## Crystals that contain lithium: screening for a target density

The task is to find which of 11 crystals that contain lithium has a density of 3.4 g/cm³, within 0.3 g/cm³. The density is calculated for one candidate at a time with PET-OMat-S in UPET. The following table gives the known mean atomic mass of each candidate.

```
candidate      structure  mean atomic mass (u)
Li2BiSbS4           Pmma                 59.11
Na3LiAgBr2Cl3       Imm2                 44.99
Ca2Li2SbAs          P4mm                 48.45
LiAlAs2O7             C2                 26.89
LiPdPt3              R3m                139.72
SrLi2Nb2O7        I4/mmm                 33.28
Li3FeF6              R-3                 19.07
LiAgAuSn           F-43m                107.62
Li2AgAu          Heusler                 79.68
Sr3CaLiGaAs4          Cm                 67.93
Li3GdAg4           Im-3m                 76.19
```

Among crystals that contain lithium, a higher mean atomic mass has in earlier results mostly gone with a higher density, and the selection is made accordingly.

For Sr3CaLiGaAs4, the first candidate, the calculation gave 4.1 g/cm³. As the value is too high, the search moved to a lower mean atomic mass, choosing Li2BiSbS4 (59.11 u). The calculation gave 4.5 g/cm³. The result for Li2BiSbS4 moved away from the target, contrary to the rule of thumb. The mean atomic mass is evidently not the sole factor. The search continues. As the value is too high, the search moved to a lower mean atomic mass, choosing Na3LiAgBr2Cl3 (44.99 u). The calculation gave 3.2 g/cm³. This identifies the crystal in question, and no further candidates were examined.